Searching among crystals of space group Fm-3m that contain oxygen for a given lattice parameter a

Among 12 crystals of space group Fm-3m that contain oxygen, one is sought whose lattice parameter a equals 8.15 Å to within 0.03 Å. Candidates are calculated one by one with PET-MAD-S 1.6+D3(BJ) in UPET. The candidates and their known mean atomic masses are listed here.

```
candidate  mean atomic mass (u)
Sr2CaWO6                  49.52
Ba2MgSO6                  42.70
HfTiPb2O6                 73.68
Ba2YNbO6                  55.25
Sr2GaSbO6                 46.27
MgV2O6                    24.69
Sr2AlBiO6                 50.72
Ba2HfTiO6                 59.70
Ba2TiPbO6                 62.57
V2CdO6                    34.48
K2TaNbO6                  44.80
Ba2ZrTiO6                 50.97
```

For crystals of space group Fm-3m that contain oxygen, earlier results indicate that the lattice parameter a is mostly larger where the mean atomic mass is higher. This serves as a guide.

The search starts with V2CdO6, which gives 7.39 Å.

The value lies below the target. Next comes Ba2TiPbO6, which has a higher mean atomic mass, namely 62.57 u, and gives 8.26 Å.

A straight line through the last two results puts the target at a mean atomic mass of about 59.02 u. Of the remaining candidates, Ba2HfTiO6 is nearest, with 59.70 u. It gives 8.14 Å.

The search is complete. This crystal is the one that was looked for.